## Number of layers as a means of adjusting the band gap of ZrSe2 (CdI2 type)

Calculations with PBE+D3(BJ) in VASP were used to find the number of layers at which ZrSe2 (CdI2 type) has a band gap of 0.200 eV, within 0.009 eV. Runs can be performed at 1, 2, 3 and 4 layers, and at no other setting.

The starting point was 1 layer, which gave 0.387 eV. The search began at an extreme setting. That run gave a value above the target. All remaining candidates therefore lie on one side. The next run, at 3 layers, gives 0.229 eV.

The last change moved toward the target but fell short. A run further on, at 4 layers, gave 0.203 eV. This meets the tolerance. In total, the search required three runs.